Using r2SCAN+rVV10 in VASP 6.6.1, we look for the biaxial strain in the (0001) plane that brings the volume per atom of Mo4Te7Se (P3m1) to 24.20 Å³, within 0.07 Å³. We treat the settings as a discrete list: -3.6, -2.4, -1.2 and 0 %. A run at any value outside this list is not possible.

We begin at 0 %, which gives 25.09 Å³. The value so far is too high. Since stretching a crystal usually gives it more volume, we move to -1.2 %, which gives 24.65 Å³. We fit a straight line to the last two runs and read off about -2.4 %. The run at -2.4 %, nearest to that, gives 24.21 Å³. We are now within the tolerance, so no further run is needed. The search takes three runs in total.